The task is to find the share of Mg replaced by Zn at which MgSe (rock salt) has a lattice parameter a of 5.3683 Å, to within 0.0070 Å. The calculations use PBE in VASP. Calculations are available only at the following settings: 0, 25, 50, 75 and 100 %.

At 50 %, the starting point, the result is 5.4423 Å. Since the result is too high and a single run gives no direction, the next calculation is at 25 %. The result is 5.4744 Å. The last step went the wrong way, so the next run is on the other side, at 100 %. It gives 5.3702 Å. This meets the target within the tolerance, and the search stops after three runs.